A longitudinal speed of sound of 6.6 km/s, within 0.2 km/s, is to be found among 11 crystals with the antifluorite structure. Calculations with PBE in VASP 6.6.1 are carried out for one candidate at a time. The mean nearest-neighbour distance of each candidate is known from earlier calculations and is listed in the table below.

```
candidate  mean nearest-neighbour distance (Å)
Na2O                                     2.422
Al2Cu                                    2.505
Li2Te                                    2.821
Ca2Si                                    3.105
Ir2P                                     2.420
Be2C                                     1.875
Li2O                                     2.003
K2Se                                     3.357
Na2S                                     2.840
Mg2Pb                                    2.994
Li2S                                     2.473
```

The selection makes use of the observation, from earlier results for crystals with the antifluorite structure, that a larger mean nearest-neighbour distance is mostly accompanied by a lower longitudinal speed of sound.

The calculation is first performed for Na2S, yielding a longitudinal speed of sound of 5.4 km/s.

A crystal with a smaller mean nearest-neighbour distance is needed because the last value is too low. The choice falls on Al2Cu (mean nearest-neighbour distance 2.505 Å), which gives 6.5 km/s.

With this, the crystal that was sought has been found.